## Which of the crystals that contain niobium has the wanted shear modulus

Among 12 crystals that contain niobium, we looked for one with a shear modulus of 87.2 GPa, within 4.0 GPa. The shear modulus was calculated with PET-OMAD-S in UPET 0.3.1, candidate by candidate.

The table shows the formation energy of the candidates, as found in earlier calculations.

| candidate | structure | formation energy (eV/atom) |
|---|---|---|
| TiNbSi3Ge | C2 | -0.61 |
| Hf3NbN4 | Cmmm | -1.76 |
| TiNbSi2Ge2 | C2 | -0.56 |
| Ta2NbC3 | I4/mmm | -0.67 |
| TiNbMo2Si8 | Pm | -0.45 |
| Nb5Pt3Si8 | Pm | -0.56 |
| NbInC2 | P6_3mc | 0.55 |
| Ti2Nb2Si3Ge | Pmm2 | -0.48 |
| HfNb3N4 | P-6m2 | -1.47 |
| Nb2WMoSi8 | Cmm2 | -0.54 |
| TaNb2CN2 | Pm | -0.96 |
| TaNb3N4 | P-6m2 | -1.36 |

For crystals that contain niobium, earlier data linked formation energy and shear modulus. A higher formation energy mostly came with a lower shear modulus. That guided which candidate we tried.

TiNbSi2Ge2 was calculated first. The shear modulus was 104.7 GPa. This was too high. We picked TiNbMo2Si8, with a higher formation energy of -0.45 eV/atom. The result was 86.1 GPa. This was the one. It met the target of 87.2 GPa, and the search ended after two runs.